Our question concerns MgCl2 (R-3m): which pressure yields a band gap of 5.389 eV within 0.010 eV? We proceed by running LDA calculations in Quantum ESPRESSO. Calculations are available only at 0, 1, 2 and 4 GPa, so the answer has to be one of these settings.

The first run, at 4 GPa, gives 5.556 eV.
Too high at the outermost setting: the remaining candidates all lie on one side. Moving to 1 GPa, we obtain 5.391 eV.
The result is therefore acceptable and no further runs are needed.